**Which of the crystals of three elements reaches the wanted minimum direct gap**

Which of 11 crystals of three elements has a minimum direct gap of 0.52 eV, within 0.10 eV? The candidates were calculated one at a time with PBEsol in Quantum ESPRESSO to answer this. For every candidate, the table below gives the mean atomic mass, which was known beforehand.

```
candidate  structure  mean atomic mass (u)
KAuO2           Cmcm                 67.02
GaC2N         P222_1                 26.94
Mg3ZnO4         C2/m                 25.29
ZrHfS4         I-4m2                 66.33
AlGaO3          P2_1                 28.94
Hf2SiN4         Imma                 63.01
SiSn3O8         Immm                 42.68
LiGaO2        Pna2_1                 27.17
GaAlSb2       Pmc2_1                 85.06
Sr4ZrO6         R-3c                 48.88
Ba2AuAs      Heusler                136.64
```

For crystals of three elements, previous results indicate that the minimum direct gap is mostly smaller when the mean atomic mass is higher, and the search made use of this.

The search begins with AlGaO3, which gives a minimum direct gap of 3.33 eV.

Being too high, the result leads to GaAlSb2, a candidate with a higher mean atomic mass of 85.06 u. Its calculation gives 0.45 eV.

That matches 0.52 eV within the tolerance, so this crystal is the one being looked for.